Our question: at what biaxial strain in the (001) plane does the density of ScInCu2O4 (C2/m) reach 5.739 g/cm³, within 0.008 g/cm³? We answer it with LDA calculations in VASP. We can only run the calculation at a fixed set of settings. These are -3, -2, -1 and 0 %.

First try: 0 %. This gives 5.691 g/cm³. So far the value is too low. Since stretching a crystal usually lowers its density, the search moves to -2 %. That run gives 5.795 g/cm³. A linear estimate from the last two runs puts the target near -0.9 %. We take the closest setting we have, -1 %. The result is 5.741 g/cm³. This is close enough to the target of 5.739 g/cm³. We stop here.